Which biaxial strain in the (0001) plane gives Ti2InC (P6_3/mmc) the wanted density

The target is a density of 6.104 g/cm³ for Ti2InC (P6_3/mmc), within 0.010 g/cm³, and the setting to find is the biaxial strain in the (0001) plane. The runs used PBEsol in the unnamed plane-wave code. The setup allows runs at -1, 0, +1 and +2 % and at no other settings.

I started at 0 %, which gives 6.298 g/cm³.

The value so far is too high. Since stretching a crystal usually lowers its density, the next run was +2 %, which gave 6.108 g/cm³.

This meets the target of 6.104 g/cm³ within the tolerance, and the search stops after two runs.